At which pressure does the band gap of GaIn5As6 (P-4m2) come to 1.103 eV, within 0.008 eV? This is determined with PBEsol0 in VASP 6.6.1. Structures relaxed previously with r2SCAN were used for these calculations. No settings other than 0, 0.5, 1 and 1.5 GPa were considered in the runs.

A first run at 0 GPa gives 1.050 eV. The first run was made at the extreme setting and gave a value that is too low, so only settings on one side remain. The next run, at 0.5 GPa, gives 1.105 eV. This is within the tolerance, and the search is ended. Interpolation between the runs places exactly 1.103 eV at about 0.482 GPa.